# A search among crystals of space group P-42m for a crystal with a given band gap

Which of 14 crystals of space group P-42m has a band gap of 0.25 eV, within 0.06 eV? We calculate the band gap one candidate at a time with LDA in GPAW 26.7.0. The following table collects the mean atomic mass, which is known in advance for all candidates.

```
candidate   mean atomic mass (u)
AlGa2BP4                   37.64
Al4Bi2SbAs                 90.32
Al2GaInN4                  36.82
Al4SbAsP2                  45.82
Al2GaBAs4                  54.27
Al2GaInP4                  45.30
Ga4SbAs2P                  72.68
In4SbAsP2                  89.74
Al4SbAs2P                  51.31
Cu2HgI4                   119.33
Ca4SiI2Br2                 66.89
In4SbAs2P                  95.23
AlGa2InAs4                 72.62
Si14SnPb                   44.94
```

Among crystals of space group P-42m, a higher mean atomic mass has mostly gone with a smaller band gap in earlier results, which helped direct the search.

The first calculation, for Al2GaInN4, yields 2.07 eV.

With the result too high, the search moves to In4SbAs2P, whose mean atomic mass of 95.23 u is higher, and obtains 0.00 eV.

Following a linear estimate of about 88.18 u for the mean atomic mass, we choose In4SbAsP2, the closest remaining candidate at 89.74 u, and obtain 0.00 eV.

Since the result lies below the target, we turn to a crystal with a lower mean atomic mass, namely Ga4SbAs2P (72.68 u), which yields 0.17 eV.

From the last two results, a linear estimate suggests a mean atomic mass of about 64.65 u. Among the remaining crystals, Ca4SiI2Br2 (66.89 u) lies nearest and gives 0.27 eV.

Its value matches the target of 0.25 eV within the tolerance, so this crystal is the one the search was looking for.